To find the pressure at which SrBiSbO6 (P312) attains a band gap of 1.667 eV, within 0.007 eV, we performed a series of PBE+D3 calculations with CP2K. Since runs are possible only at 0, 5, 10, 15 and 20 GPa, the answer is restricted to these values.

At 0 GPa, the initial run gives 1.434 eV. The opening run used an extreme setting and fell short of the target. This left settings on only one side to test, so 10 GPa was tried next and yielded 1.644 eV. The direction of the last step was correct, but its size was insufficient. A run further along, at 20 GPa, gives 1.700 eV. The straight line defined by the last two results crosses the target at approximately 14.1 GPa, so the next run was made at 15 GPa, the nearest available setting. It yields 1.681 eV. Between the neighbouring settings 10 GPa and 15 GPa the result passes the target of 1.667 eV, yet neither setting gives a value within the tolerance, so the search concluded without a match. The nearer result belongs to 15 GPa (1.681 eV), and interpolating linearly suggests the target would be met at about 13.1 GPa.